# Search over thickness of a film with (110) faces for a given mean nearest-neighbour distance of BN (zinc blende)

The question addressed here is at which thickness of a film with (110) faces the mean nearest-neighbour distance of BN (zinc blende) comes to 1.509 Å, allowing a deviation of 0.003 Å. Calculations with PET-OMAD-S, run in UPET, are used to answer it. Runs can be carried out at 3.8, 7.6, 11.5 and 15.3 Å and at no other settings.

A first calculation at 3.8 Å returns 1.483 Å. The search began at one end of the settings, where the result turned out too low. Only one direction was left open after that, and the following run, at 7.6 Å, gave 1.509 Å. This is within the tolerance of the target, so the search ended here after two runs.